The question considered here is the pressure at which TiSiTe2 (Pmm2) attains a lattice parameter c of 6.798 Å, with a tolerance of 0.020 Å. Calculations with rev-vdW-DF2, carried out in VASP, are used to answer it. Calculations are available only at 0, 1.5, 3 and 4.5 GPa.

A first calculation at 0 GPa yields 7.113 Å. Pressure usually shortens the lattice parameters, as is known. As the value so far is too high, the search continues with 1.5 GPa, which produces 6.927 Å. A linear estimate from the last two runs places the target at about 2.5 GPa. The run is made at 3 GPa, the nearest available setting, and gives 6.798 Å. With this result inside the tolerance, the search is complete after three runs.